We wish to determine the biaxial strain in the (11-20) plane that brings the density of Bi4Se3 (R-3m) to 8.23 g/cm³, to within 0.02 g/cm³. The calculations are made in VASP with PBE+D3(BJ). Only the settings 0, +1, +2 and +3 % are available for the calculations.

To begin with, we try +1 %, and the result is 8.44 g/cm³.

The current value is too high. From physics we expect the following: stretching a crystal usually lowers its density. Following this, we continue with +2 % and obtain 8.34 g/cm³.

A straight line through the last two results reaches the target at about +3.1 %. The nearest available setting is +3 %, which gives 8.23 g/cm³.

The result meets the target of 8.23 g/cm³ within the tolerance, and no further runs are needed.